# Mean nearest-neighbour distance of MgZn2O3 (P3m1) as a function of thickness of a film with (11-20) faces

At which thickness of a film with (11-20) faces does the mean nearest-neighbour distance of MgZn2O3 (P3m1) come to 1.911 Å, within 0.002 Å? Runs with r2SCAN+D3(BJ)-ATM in the unnamed code were made to find out. The set of settings was fixed in advance at 4.9, 6.5, 8.2 and 9.8 Å, so runs could be made at these values only.

A first run at 4.9 Å gave 1.883 Å. After the first run at an extreme setting gave a value that was too low, the search was limited to settings on one side. The result for 8.2 Å was 1.912 Å. The value lay within the tolerance, which ended the search.